The question addressed here is at which biaxial strain in the (001) plane the density of HfTiN (Cmmm) comes to 9.405 g/cm³ within 0.030 g/cm³. Calculations with PBEsol in Quantum ESPRESSO provide the answer. Runs can be carried out at -1.5, 0, +1.5 and +3 %, and at no other setting.

The search begins at 0 %, where the result is 9.827 g/cm³. Physical reasoning fixes the next step. The present value is too high, and stretching a crystal usually lowers its density, so the search continues with +1.5 %, giving 9.608 g/cm³. By a linear estimate through the last two points, the target lies at about +2.9 %. The next run therefore uses +3 % and gives 9.390 g/cm³. This value lies within the tolerance of the target, so the search stops here.